## Which of the crystals that contain fluorine meets a target Debye temperature

The aim is to find, among 13 crystals that contain fluorine, one with a Debye temperature of 283.38 K, within 10.00 K. Candidates are calculated one by one with PET-OMAD-S in UPET 0.3.1.

Known mean atomic masses of the candidates:

```
candidate          mean atomic mass (u)
BaPbF4 (P4/mmm)                    70.1
TiSF2 (P4/mmm)                     29.5
KHF2 (I4/mcm)                      19.5
LiAsF6 (R-3)                       24.5
NaHF2 (R-3m)                       15.5
K4ClF3 (Pm-3m)                     31.1
KAuF4 (I4/mcm)                     52.0
Na2HF (P4/mmm)                     16.5
SrNiF6 (R-3m)                      32.5
Rb4ClF3 (Pm-3m)                    54.3
Cs2NaScF6 (Fm-3m)                  44.8
AlF3 (R-3c)                        21.0
PbIF (P4/nmm)                     117.7
```

Earlier results for crystals that contain fluorine show that a higher mean atomic mass mostly goes with a lower Debye temperature. This guides the choice.

The search starts with Na2HF, which gives 497.06 K.

Above the target. Next is Rb4ClF3, whose mean atomic mass is higher at 54.3 u, giving 211.00 K.

The last two results, joined by a straight line, place the target at a mean atomic mass of about 44.7 u. Cs2NaScF6, at 44.8 u, is nearest and gives 279.33 K.

This crystal fits the target, and no further candidates are needed.